To find a crystal with an elastic constant C44 of 80.1 GPa (within 3.0 GPa) among 9 crystals of space group R-3, I ran PET-MAD-S 1.6+D3(BJ) calculations in UPET 0.3.1, one candidate after another.

Here are the volumes per atom of the candidates, as known from previous calculations:

```
candidate  volume per atom (Å³)
MgSnO3                    11.18
MgSbSe3                   25.85
Ba3WO6                    18.23
MgSiO3                     8.67
Mg3WO6                    10.75
LiAsCl6                   21.68
InGeTe3                   30.99
LiAsH6                     8.79
MgGeO3                     9.62
```

Within crystals of space group R-3, earlier results point to a lower elastic constant C44 for those with a larger volume per atom in most cases, so I used that as a guide.

For Ba3WO6, the first candidate, the elastic constant C44 came out as 20.1 GPa.

With the result too low, I turned to MgSiO3, which has a smaller volume per atom (8.67 Å³), and obtained 112.1 GPa.

A linear estimate from the last two points suggests a volume per atom of roughly 12.00 Å³. The closest remaining candidate is MgSnO3 at 11.18 Å³, which gave 82.2 GPa.

This crystal fits the target, so no further candidates needed checking.